Exercise: at which share of Zn replaced by Cd does the lattice parameter a of LiZnAs (half-Heusler) reach 6.1574 Å, within 0.0200 Å? We answer this with calculations using PBEsol in VASP. Calculations are available only at 0, 25, 50, 75 and 100 %.

Start with 0 %. The calculation returns 5.8826 Å. Step 2. The value from the first run is too low. That run used an end setting, so all remaining settings lie on one side of it. We take 50 % next. The result is 6.0624 Å. By a linear estimate, the target is reached at about 76 %. We take 75 %, the nearest setting. The run gives 6.1502 Å. This meets the target of 6.1574 Å within the tolerance. The search took three runs.

The table below lists all runs described above, in the order in which they were made.

```json
[
  {"share replaced (%)": 0, "a (Å)": 5.8826},
  {"share replaced (%)": 50, "a (Å)": 6.0624},
  {"share replaced (%)": 75, "a (Å)": 6.1502}
]
```